Which of 9 crystals that contain silicon has a Young's modulus of 251.7 GPa, within 10.0 GPa? The Young's modulus is calculated for one candidate at a time. The calculations use PET-OMat-S+D3(BJ) in UPET 0.3.1.

For each candidate, the volume per atom has already been calculated. The values are collected below.

\begin{tabular}{lr}
\hline
candidate & volume per atom (Å³) \\
\hline
Mg3SiSn2N6 (P31m) & 12.81 \\
Mg2SiSnN4 (Aem2) & 12.25 \\
Si5CN8 (I-4) & 8.91 \\
Cu2HgSiTe4 (Ama2) & 27.51 \\
Si3Ge3N8 (P-6) & 11.41 \\
Si3Ge4Pb (Amm2) & 23.62 \\
Hf3Si3N8 (P-6) & 13.40 \\
Si3N4 (I-43d) & 9.59 \\
CdCu2SiTe4 (Aem2) & 27.41 \\
\hline
\end{tabular}

For crystals that contain silicon, earlier results link two properties. When the volume per atom is larger, the Young's modulus is mostly lower. The search follows this trend.

1. Start with Hf3Si3N8. The calculation gives 109.8 GPa.
2. That is too low. So the next crystal should have a smaller volume per atom. The choice is Si5CN8, with a volume per atom of 8.91 Å³. It gives 436.5 GPa.
3. Draw a straight line through the last two results. It reaches the target near a volume per atom of 11.45 Å³. The closest remaining candidate is Si3Ge3N8, with 11.41 Å³. Its result is 247.1 GPa.

The value lies within the tolerance. The crystal we wanted has been found.